## Finding the pressure that gives H4C5 (P2_1/c) the lattice parameter c we want

At what pressure does the lattice parameter c of H4C5 (P2_1/c) reach 7.945 Å, to within 0.020 Å? In this example we answer that question with rVV10 calculations in the unnamed code. We are limited to a fixed set of settings here, namely 0, 0.5, 1 and 1.5 GPa, so no other values can be chosen.

At 0.5 GPa, the first run comes out at 7.874 Å.
At the moment the value is too low. It helps to recall that pressure usually shortens the lattice parameters. Following this, we choose 0 GPa, and the result is 7.993 Å.
So no available setting is close enough. The target of 7.945 Å lies between the results of the neighbouring settings 0 GPa and 0.5 GPa, both outside the tolerance. We report 0 GPa as the closest, with 7.993 Å, and note that a straight line between the two results reaches the target at about 0.20 GPa.